The goal is to find which of 13 sulfur-doped crystals has a substitution energy of 3.371 eV, within 0.200 eV. The substitution energy is calculated with SevenNet-0+D3(BJ) in SevenNet, one candidate at a time. The table below lists the change in volume per atom of each candidate. These values come from earlier calculations.

```
candidate,crystal structure,defect,change in volume (%)
Si3N4,P6_3/m,"S-doped, cell of 28 atoms",4.537
ZnGeN2,R3m,"S-doped, cell of 28 atoms",5.147
HfSe2,CdI2 type,"S-doped, cell of 27 atoms",-0.530
Sn3N4,P31c,"S-doped, cell of 28 atoms",1.534
YSc5In2N8,R3m,"S-doped, cell of 48 atoms",2.272
HfSn3O8,C2/m,"S-doped, cell of 24 atoms",3.583
Si5GeN8,Pm,"S-doped, cell of 42 atoms",2.918
In6SbAs5,P3m1,"S-doped, cell of 36 atoms",-0.207
Al2AsP,R3m,"S-doped, +1.2% biaxial strain in the (0001) plane, cell of 28 atoms",-1.044
SbOF,Pnma,"S-doped, cell of 24 atoms",3.722
RbBr,rock salt,"S-doped, cell of 32 atoms",0.167
BiSe,P-3m1,"S-doped, cell of 36 atoms",-0.502
MnBi2Te2Se2,Cm,"S-doped, cell of 28 atoms",-0.369
```

Among sulfur-doped crystals, a larger change in volume per atom mostly goes with a higher substitution energy. This is known from earlier results. It helps us choose the next candidate.

The search begins with S-doped BiSe. Its substitution energy is −0.076 eV. This result is too low. So the next candidate should have a larger change in volume per atom. I chose S-doped SbOF, with a change in volume per atom of 3.722 %. It gives 3.487 eV. The result lies within the tolerance. This crystal is the answer, found after two runs.